The target is a volume per atom of 31.815 Å³, within 0.800 Å³. The candidates are 13 crystals that contain chlorine. Each run uses PBEsol in the unnamed plane-wave code on one candidate. For every candidate, the mean atomic mass is already known. It is given in the table below.

\begin{tabular}{lrr}
\hline
candidate & structure & mean atomic mass (u) \\
\hline
In2ICl & C2/m & 98 \\
CsRbSnCl6 & F-43m & 61 \\
K2ICl & P4/mmm & 60 \\
Cs2Ca2Br3Cl3 & Pmm2 & 69 \\
LiTaNCl & P-6m2 & 59 \\
Li4Cl3F & Pm-3m & 19 \\
Mn2NCl & Cm & 40 \\
Cs2LiLaCl6 & Fm-3m & 62 \\
K2Na4MnCl8 & I4/mmm & 34 \\
Ca3Cu2Cl2O4 & I4/mmm & 35 \\
Li2HCl & R-3m & 13 \\
Cu2ClF & P4/mmm & 45 \\
Ag2ClF & P4/mmm & 68 \\
\hline
\end{tabular}

For crystals that contain chlorine, earlier results link mean atomic mass and volume per atom. A higher value of one mostly comes with a higher value of the other. The choice of candidates follows this.

Ag2ClF is calculated first. It gives 17.375 Å³. The result is too low. So the search turns to a higher mean atomic mass. The choice is In2ICl, at 98 u. Its result is 31.475 Å³. The target of 31.815 Å³ is reached within the tolerance. This crystal is the answer, found after two runs.